The defect formation energy of 11 point defects in crystals that contain nitrogen is computed candidate by candidate at the PET-MAD-S 1.6+D3(BJ) level in UPET 0.3.1 until a value of −4.147 eV within 0.300 eV is obtained. Below, the candidates are given with the outward shift of the neighbours known from earlier calculations.

```
candidate	crystal structure	defect	mean outward shift of neighbours (Å)
ScAlInN3	P3m1	N vacancy (next to 3 In and 3 Sc), −1.5% biaxial strain in the (0001) plane, cell of 23 atoms	-0.021
Sc3AlGa2N6	C2/m	Sc vacancy (site 2 of 2), cell of 35 atoms	0.105
Si3Ge3N8	R-3m	Si-on-Ge antisite, cell of 28 atoms	-0.060
GaInN2	P3m1	In-on-Ga antisite (site 1 of 4), cell of 48 atoms	0.159
Sc3Al4GaN8	R-3m	N vacancy (next to 3 Al, 1 Ga and 2 Sc), cell of 31 atoms	0.003
TaNb5N6	Pmm2	N vacancy (site 2 of 4), cell of 23 atoms	0.005
SiGe5N8	Pm	Si-on-Ge antisite (site 4 of 5), cell of 28 atoms	-0.080
SiGeSnN4	Pm	Si-on-Sn antisite (site 1 of 2), cell of 28 atoms	-0.262
YSc2GaN4	R3m	Y-on-Ga antisite, cell of 32 atoms	0.101
Al2Ga3InN6	P3m1	Al-on-Ga antisite (site 1 of 3), cell of 36 atoms	-0.050
Si2GeN4	P2_1/m	Ge-on-Si antisite (site 2 of 2), cell of 28 atoms	0.072
```

Earlier results for point defects in crystals that contain nitrogen show that a larger outward shift of the neighbours mostly goes with a higher defect formation energy, and this trend is used to guide the choice of candidates.

The first candidate, the N vacancy in Sc3Al4GaN8, yields a defect formation energy of 3.888 eV. Since this result is too high, a crystal with a smaller outward shift of the neighbours is selected next: the Si-on-Sn antisite in SiGeSnN4, with −0.262 Å, which gives −4.252 eV. With this value, the target of −4.147 eV is reached, and this crystal was taken as the answer after two runs.